## Searching among crystals that contain zirconium for a target minimum optical phonon frequency

This search goes through 9 crystals that contain zirconium looking for a minimum optical phonon frequency of 64 cm⁻¹ (tolerance 3 cm⁻¹). Each candidate is calculated on its own, using SevenNet-l3i5+D3(BJ) in SevenNet 0.13.0. For a start, here is the bulk modulus of each candidate from earlier calculations.

| candidate | bulk modulus (GPa) |
|---|---|
| Ba2ZrPbO6 (P4/mmm) | 132 |
| Sr2ZrTiO6 (Amm2) | 134 |
| ZrHfI4Cl4 (P2) | 10 |
| ZrHfO4 (Cmmm) | 210 |
| ZrGeO4 (Cmmm) | 213 |
| KZr2AlO6 (Pmmm) | 150 |
| ZrHf2S6 (C2/m) | 45 |
| ZrNb2Si3O12 (P1) | 37 |
| ZrHfCl4F4 (P2) | 10 |

In earlier results for crystals that contain zirconium, those with a higher bulk modulus mostly showed a higher minimum optical phonon frequency. So we lean on the bulk modulus when choosing. First candidate: KZr2AlO6, with a minimum optical phonon frequency of 36 cm⁻¹. Too low, so we chose ZrGeO4, with a higher bulk modulus of 213 GPa. It gives 129 cm⁻¹. Too high, so we chose ZrHfO4, with a lower bulk modulus of 210 GPa. It gives 109 cm⁻¹. After three runs, the search ends without a suitable crystal. By the guiding rule and what we've computed, its bulk modulus should lie between 150 GPa and 210 GPa. No untried candidate does. The best we got was 36 cm⁻¹, for KZr2AlO6.